The question is which of 11 crystals that contain boron has a formation energy of -1.31 eV/atom, within 0.04 eV/atom. The formation energy is calculated for one candidate at a time with LDA in CP2K. The following table shows the volume per atom of the candidates, as obtained in earlier calculations.

```json
[
  {"candidate": "VGeBC", "structure": "R3m", "volume per atom (Å³)": 11.44},
  {"candidate": "GaInBP3", "structure": "Imm2", "volume per atom (Å³)": 18.13},
  {"candidate": "AlB7N8", "structure": "Pmm2", "volume per atom (Å³)": 9.44},
  {"candidate": "AlB3Sb4", "structure": "P-6m2", "volume per atom (Å³)": 21.91},
  {"candidate": "AlGaBSb3", "structure": "Cm", "volume per atom (Å³)": 23.40},
  {"candidate": "Al3B5As8", "structure": "Pm", "volume per atom (Å³)": 16.12},
  {"candidate": "GaBSbP", "structure": "P3m1", "volume per atom (Å³)": 18.58},
  {"candidate": "InBAsP", "structure": "R3m", "volume per atom (Å³)": 18.83},
  {"candidate": "B4AsN3", "structure": "P3m1", "volume per atom (Å³)": 7.35},
  {"candidate": "AlMoB", "structure": "Cmcm", "volume per atom (Å³)": 11.16},
  {"candidate": "B3AsP2", "structure": "P3m1", "volume per atom (Å³)": 11.94}
]
```

The choice is guided by earlier results for crystals that contain boron. In these, crystals with a larger volume per atom mostly also have a higher formation energy.

1. The calculation for GaInBP3, the first candidate, gives -0.09 eV/atom.
2. Since the value is too high, a smaller volume per atom is needed. AlB7N8 has 9.44 Å³ and gives -1.30 eV/atom.

The search is complete after two runs, since this crystal is the one that was looked for.